## Matching a set effective hole mass among crystals that contain indium

Target: an effective hole mass of 0.609 mₑ, within 0.070 mₑ, among 13 crystals that contain indium. Candidates are run one by one with r2SCAN in the unnamed code. Structures were relaxed beforehand with PBEsol.

The band gap of each candidate, known from earlier calculations:

| candidate | structure | band gap (eV) |
|---|---|---|
| Al5In2Sb4AsP2 | Cm | 0.9 |
| GaInS3 | R-3 | 1.1 |
| AlGaIn2As3P | Cm | 1.0 |
| AlInO3 | Cm | 2.4 |
| Ga5InP6 | Cm | 1.8 |
| In5As3P2 | R3m | 0.4 |
| Al5In3P8 | Cm | 1.8 |
| Sc3GaIn2N6 | P3m1 | 1.3 |
| GaInO3 | Cm | 1.8 |
| Ga4InAs5 | R3m | 0.5 |
| In2Te5 | I4/m | 1.0 |
| Sc5InO9 | Cm | 3.9 |
| GaIn6P7 | R3m | 0.9 |

Among crystals that contain indium, a larger band gap has mostly gone with a larger effective hole mass in earlier results, and the choice follows this. The search starts with GaInO3, which gives 1.754 mₑ. That is too high, so a crystal with a smaller band gap is next: Ga4InAs5, at 0.5 eV. It gives 0.118 mₑ. To bring the value up, GaInS3 follows, whose band gap of 1.1 eV is larger. Result: 0.645 mₑ. That matches the target of 0.609 mₑ, so this is the crystal sought. The search ends after three runs.